The aim is to find the biaxial strain in the (100) plane that brings the density of states near the Fermi level of NiIr7 (C2/m) to 1.059 states/eV per atom, within 0.006 states/eV per atom. We answer this with PBEsol in VASP. The available settings are limited to -1.2, 0, +1.2 and +2.4 %.

Our starting point is 0 %, with a result of 1.090 states/eV per atom. Since one run alone does not reveal the direction and the value is too high, we try +1.2 % next and obtain 1.128 states/eV per atom. From a straight line through the two most recent runs, the target lies at roughly -1.0 %. At -1.2 %, the closest available setting, we find 1.059 states/eV per atom. The result meets the target of 1.059 states/eV per atom within the tolerance, so the search stops after three runs.

The table that follows gives each run described above, in chronological order.

```
strain (%),DOS within 0.2 eV of the Fermi level (states/eV per atom)
0,1.090
1.2,1.128
-1.2,1.059
```